Among 8 crystals of space group I4mm, we look for one with a longitudinal speed of sound of 4.20 km/s, within 0.20 km/s. Each candidate is calculated in turn, using PBEsol in VASP. The candidates and their known mean atomic masses are as follows.

```
candidate,mean atomic mass (u)
Hf2NbCN2,82
Ti2NbCN2,38
K4Mg4SbAs3,50
Zr2NbCN2,53
HfTiAg,111
AlCu2Ag2,74
ZrTiNbN3,46
TiWGe,101
```

Earlier results for crystals of space group I4mm show that those with a higher mean atomic mass mostly have a lower longitudinal speed of sound. This guides the choice of the next candidate. The first candidate is Zr2NbCN2, with a longitudinal speed of sound of 8.19 km/s. The result lies above the target. We therefore move to TiWGe, with a higher mean atomic mass of 101 u, and obtain 5.50 km/s. To bring the value down, we pick HfTiAg, whose mean atomic mass of 111 u is higher. This yields 4.38 km/s. This result is within the tolerance of the target value, so the search stops, having needed three runs.